The question is at which biaxial strain in the (001) plane the band gap of BaO2 (I4/mmm) reaches 4.600 eV, within 0.010 eV. Calculations with PBE0@PBE in GPAW 26.7.0 answer it. The crystal structures had been relaxed beforehand with PBEsol. Only the settings -2.4, -1.2, 0, +1.2 and +2.4 % are available for runs.

At 0 % the result is 4.659 eV. The result is too high. A second point is needed to find the direction. At +2.4 % the value is 4.553 eV. A straight line through the last two runs reaches the target at about +1.3 %. The nearest available setting is +1.2 %. It gives 4.603 eV. The tolerance is met. The search is complete after three runs.